Finding the right pressure for a chosen Fermi velocity in ZnPt (P4/mmm)

The goal is a Fermi velocity of 11.581 ×10⁵ m/s for ZnPt (P4/mmm), give or take 0.010 ×10⁵ m/s. The question is what pressure gets there. We use PBEsol calculations in GPAW to find out. Runs were possible at a fixed set of settings only. These were 0, 2.5, 5 and 7.5 GPa.

A first calculation at 5 GPa gives 11.499 ×10⁵ m/s. The result is below the target. We need a second point to learn the direction. At 2.5 GPa, we get 11.418 ×10⁵ m/s.

A linear estimate from the last two results points to about 7.5 GPa. We run the closest setting, 7.5 GPa, and get 11.575 ×10⁵ m/s. This is close enough to the target of 11.581 ×10⁵ m/s. The search stops after three runs.